Using PBEsol in VASP, I searched for the biaxial strain in the (0001) plane that brings the minimum direct gap of ZnSiN2 (P3m1) to 0.63 eV, within 0.01 eV. The settings are limited to -2, -1, 0, +1 and +2 %, so any run has to use one of them.

At 0 %, the first run gave 0.72 eV. The value is too high, and one run alone does not show the direction. A second run at -1 % gave 0.79 eV.

Following a straight line through the last two runs leads to about +1.3 %. The nearest available setting, +1 %, gave 0.63 eV. So +1 % is the setting I was looking for: it gives 0.63 eV. The search ended after three runs.